The aim is to find which of 10 crystals of four elements has an effective electron mass of 0.886 mₑ, to within 0.030 mₑ. The effective electron mass is calculated with r2SCAN+D3(BJ)-ATM in the unnamed code, one candidate at a time.

Values of the band gap for all candidates, obtained in earlier calculations, are collected in the table below.

```json
[
  {"candidate": "Si2GeSnO8", "structure": "Pm", "band gap (eV)": 3.272},
  {"candidate": "SnH9C3Cl", "structure": "P2_1/m", "band gap (eV)": 5.184},
  {"candidate": "Ga2Cu2Se3S", "structure": "C2", "band gap (eV)": 0.792},
  {"candidate": "YScInN3", "structure": "Imm2", "band gap (eV)": 1.602},
  {"candidate": "Y2TaNbO8", "structure": "C2", "band gap (eV)": 4.163},
  {"candidate": "RbKNb2O6", "structure": "R3m", "band gap (eV)": 2.836},
  {"candidate": "SrAlGaSe4", "structure": "P4/nbm", "band gap (eV)": 2.283},
  {"candidate": "Ag2AsPN4", "structure": "I-4", "band gap (eV)": 1.696},
  {"candidate": "CaZnC2O6", "structure": "R-3", "band gap (eV)": 4.815},
  {"candidate": "MgZn2Si3N6", "structure": "P31m", "band gap (eV)": 1.558}
]
```

In earlier results for crystals of four elements, a larger effective electron mass was mostly found where the band gap was larger. This relation, limited to crystals of four elements, is used to select candidates.

The first candidate is Ag2AsPN4, with an effective electron mass of 0.308 mₑ.

Too low, so the search moves to a larger band gap. RbKNb2O6, at 2.836 eV, yields 0.876 mₑ.

This is the crystal sought, as its value is close enough to 0.886 mₑ.